We search 12 crystals that contain silicon for one whose minimum direct gap equals 6.69 eV within 0.30 eV. Each candidate in turn gets a calculation with r2SCAN in VASP. PBE provides the relaxed crystal structures that these calculations start from. For every candidate, we already know the mean atomic mass, listed here:

| candidate | mean atomic mass (u) |
|---|---|
| SiO2 (P3_121) | 20 |
| SiC3 (R3m) | 16 |
| Mg2SiSnO6 (R3) | 29 |
| SiCO4 (C222_1) | 17 |
| Si3SnO8 (P3m1) | 28 |
| Zr2TiSiO8 (P-4m2) | 32 |
| Si4Sn (Imma) | 46 |
| Si2PbC3 (P3m1) | 50 |
| Ti2Si2SN4O (Cm) | 26 |
| Si4PbC5 (P3m1) | 38 |
| SiGe3 (P6_3mc) | 61 |
| Si5Ge8Sn3 (Pmm2) | 67 |

To choose among the candidates, the search uses what earlier results show for crystals that contain silicon, namely that a higher mean atomic mass mostly comes with a smaller minimum direct gap.

1. The first candidate, SiCO4, gives 7.07 eV.
2. The result lies above the target. We therefore turn to SiO2, whose mean atomic mass of 20 u is higher, and obtain 6.51 eV.

This value meets the target of 6.69 eV, so the search has found its crystal.